We have 15 crystals that contain nickel and want one whose Debye temperature is 388 K, give or take 4 K. The Debye temperature is calculated with LAMMPS at the EAM level, one crystal at a time.

Here is the mean nearest-neighbour distance of each candidate, as found in earlier calculations.

```
candidate    structure  mean nearest-neighbour distance (Å)
Fe8Ni3Pt         P-3m1                                 2.53
FeCoNi2           Cmmm                                 2.50
NiCu6             C2/m                                 2.54
Co3Ni2Pd          P3m1                                 2.50
Fe2Ni6Pd3Pt       Pmm2                                 2.55
Co2NiPt            R3m                                 2.51
Co5NiPd             Cm                                 2.50
Al2NiPt5        I4/mmm                                 2.73
Ni2AgAu           P2/m                                 2.69
Co2Ni2CuPd3       Pmm2                                 2.56
Ni8W            I4/mmm                                 2.46
Fe2Ni5Pd4Pt         Pm                                 2.56
FeNi2            P-6m2                                 2.50
FeNi5Pt2        P4/mmm                                 2.53
NiPd           WC type                                 2.65
```

We can use earlier results for crystals that contain nickel here: those with a larger mean nearest-neighbour distance mostly have a lower Debye temperature, so this guides the choice.

1. The first candidate is FeNi5Pt2. Its Debye temperature comes out as 325 K.
2. That is too low, so we pick a crystal with a smaller mean nearest-neighbour distance: Ni8W, whose mean nearest-neighbour distance is 2.46 Å. It gives 387 K.

This lies within the tolerance, so we have found our crystal after two runs.